Which biaxial strain in the (001) plane brings the mean nearest-neighbour distance of Co3Ni2Si10 (C2/m) to 2.2992 Å? We accept results within 0.0010 Å. Each run is done with MACE 0.3.16 at the MACE-MPA-0 level. Only the settings -2.4, -1.2, 0, +1.2 and +2.4 % are available for runs.

Starting point: +2.4 %. This gives 2.3267 Å. The search stands at a value that is too high. It is known that stretching a crystal usually moves its atoms apart. Following that, the next setting is +1.2 %. It gives 2.3193 Å. The last two runs suggest, by a straight line, a setting of about -2.1 %. The closest we can use is -2.4 %. It gives 2.2988 Å. This value is close enough to the target of 2.2992 Å. The search took three runs.